It was to be determined at which pressure the lattice parameter a of InI (Cmcm) comes to 4.54 Å within 0.01 Å. Calculations were performed with SIESTA at the LDA level. Only the settings 0, 1, 2, 3 and 4 GPa can be used for the runs.

The starting point was 0 GPa, for which 4.70 Å was found.

A value that is too high has been obtained up to this point. Since pressure usually shortens the lattice parameters, the setting 1 GPa is selected next, and the result is 4.66 Å.

According to a straight line through the last two runs, the target lies at about 4.0 GPa. The closest setting available, 4 GPa, gave 4.54 Å.

The tolerance is met, and the search is concluded with three runs in total.

The runs are summarized below in chronological order.

```
pressure (GPa),a (Å)
0,4.70
1,4.66
4,4.54
```